The question here is which pressure brings the density of BaF2 (fluorite) to 5.407 g/cm³ within 0.030 g/cm³. It is answered with r2SCAN calculations in GPAW. At settings other than 0, 2, 4, 6 and 8 GPa, no runs could be done.

Starting at 0 GPa gives a value of 4.887 g/cm³. Up to this point the value was too low. It is known that pressure raises the density, so the search moved to 2 GPa and obtained 5.037 g/cm³. A linear estimate based on the last two runs points to about 6.9 GPa. We therefore run at 6 GPa, the closest available setting, and obtain 5.294 g/cm³. A straight line through the last two runs reaches the target at about 7.8 GPa. The nearest available setting is 8 GPa, which gives 5.408 g/cm³. The difference from the target is within the tolerance, and the search was complete after four runs.